## Matching a prescribed substitution energy within a set of point defects in crystals that contain oxygen

Using MACE 0.3.16 with MACE-MPA-0+D3(BJ), substitution energy is calculated candidate by candidate to find which of 11 point defects in crystals that contain oxygen reaches -2.98 eV within 0.40 eV.

Earlier calculations give the change in volume per atom of each candidate, as listed below.

```
candidate  crystal structure                                                                defect  change in volume (%)
AlInO3                   R32                                            Ge-doped, cell of 40 atoms                 -1.65
AlCuO2                  R-3m  Mg-doped, +0.8% biaxial strain in the (0001) plane, cell of 28 atoms                 -0.23
ZnAl2SiO6              P-3m1                                            Ga-doped, cell of 40 atoms                  0.15
ZrO2                  P2_1/c                                             S-doped, cell of 24 atoms                  2.91
ZrSiO4              I4_1/amd                                             C-doped, cell of 36 atoms                  0.77
ZnGeO3                  Pnma                                            Si-doped, cell of 40 atoms                 -1.43
RbLaTiO4                I4mm                                             N-doped, cell of 35 atoms                  0.73
ZnO              zinc blende                                            Al-doped, cell of 32 atoms                 -0.82
ZrSiGe2O8               C2/m                                            Bi-doped, cell of 48 atoms                  1.13
PbTiO3                  P4mm                                            Sn-doped, cell of 40 atoms                  1.13
MgZn2O3                 Pmm2                                             S-doped, cell of 48 atoms                  2.03
```

Guided by earlier results for point defects in crystals that contain oxygen, in which a larger change in volume per atom mostly accompanies a higher substitution energy, the search picks candidates accordingly.

For Sn-doped PbTiO3, the first candidate, the calculated substitution energy is -0.01 eV. A smaller change in volume per atom is needed, and Ga-doped ZnAl2SiO6 (0.15 %) is calculated next, returning 0.87 eV. With Ga-doped ZnAl2SiO6, the rule of thumb based on change in volume per atom fails, and the result moves away from the target. The search continues. Next is Si-doped ZnGeO3, whose change in volume per atom of -1.43 % is smaller. Its result is -2.62 eV. This crystal is the one sought, and the search ends after three runs.